For HfNbNi2 (P4/mmm), the pressure is sought at which the density equals 11.09 g/cm³ within a tolerance of 0.03 g/cm³. The density is calculated with PBE using CP2K. Calculations are available only at 0, 3, 6 and 9 GPa.

A first calculation at 0 GPa yields 10.56 g/cm³. So far the result is too low. It is known that pressure raises the density. The search therefore moves to 3 GPa, and the result there is 10.74 g/cm³. On a linear estimate from the last two points, the target would be met at about 8.8 GPa. A run at 9 GPa, the nearest setting available, gives 11.08 g/cm³. The value is thus close enough to the target of 11.09 g/cm³, and the search concludes.

The following table gives all runs in the order in which they were made.

```
pressure (GPa),density (g/cm³)
0,10.56
3,10.74
9,11.08
```